Matching a target volume per atom within a set of crystals with the zinc-blende structure

Among 8 crystals with the zinc-blende structure, one with a volume per atom of 15.76 Å³, within 0.60 Å³, is to be found. Candidates are calculated one at a time with LDA in CP2K 2026.2.

The candidates, with their known mean atomic mass:

| candidate | mean atomic mass (u) |
|---|---|
| GaBi | 139.35 |
| BAs | 42.87 |
| NiSb | 90.23 |
| SiSn | 73.40 |
| FeSe | 67.41 |
| GaSe | 74.35 |
| MgSe | 51.64 |
| InSe | 96.90 |

Previous results for crystals with the zinc-blende structure indicate that a higher mean atomic mass mostly comes with a larger volume per atom. Candidates were chosen with this in mind.

The search starts with GaSe, for which a volume per atom of 27.07 Å³ is obtained.

Above target, so the next candidate has a lower mean atomic mass: BAs at 42.87 u, giving 13.23 Å³.

A straight line through the last two points meets the target at a mean atomic mass of about 48.62 u. MgSe is taken as nearest, at 51.64 u, and gives 25.91 Å³.

Result of the search: no match. The mean atomic mass of the wanted crystal is bounded by the results so far and by the search rule to the range from 42.87 u to 51.64 u. The untried candidates include no crystal in this range. The closest value, 13.23 Å³, was obtained for BAs.